Search among crystals that contain tin by mean nearest-neighbour distance

This section searches 12 crystals that contain tin for one with a mean nearest-neighbour distance of 2.433 Å, within 0.040 Å, calculating one candidate at a time with PET-OMat-S in UPET.

The mean atomic mass, already known, is listed for each candidate below.

| candidate | mean atomic mass (u) |
|---|---|
| Ge2SnTe2Se (Cm) | 99.7 |
| WSnO4 (I4_1md) | 61.1 |
| Ge5SnTe4Se2 (Cm) | 95.9 |
| Si3Sn3P8 (P-6) | 49.2 |
| LaCeCu2Sn2 (P-6m2) | 107.3 |
| Si12SnC3 (P3m1) | 30.7 |
| Fe3Sn (Fm-3m) | 71.6 |
| In2CdSnAs2P2 (Fmm2) | 84.1 |
| Cs2SnPbBr6 (P4/mmm) | 107.1 |
| Ge3Sn3N8 (C2) | 49.0 |
| Si2SnO6 (C2/c) | 30.1 |
| Mn6AlSn (P-6m2) | 59.4 |

Guiding the choice is a trend seen in earlier results for crystals that contain tin: a higher mean atomic mass mostly goes with a larger mean nearest-neighbour distance. A first calculation, for Si12SnC3, yields a mean nearest-neighbour distance of 2.110 Å. The next candidate, Si3Sn3P8, has a higher mean atomic mass (49.2 u), as the last result was too low. It gives 2.351 Å. Next is Mn6AlSn, with a mean atomic mass of 59.4 u, closest among the remaining candidates to the estimate of 55.5 u from a straight line through the last two results. It gives 2.548 Å. In total, three runs were made. The results of those runs and the rule used to choose candidates suggest that the wanted crystal should have a mean atomic mass from 49.2 u to 59.4 u. No candidate left untried lies in that range. The closest result was 2.351 Å, for Si3Sn3P8.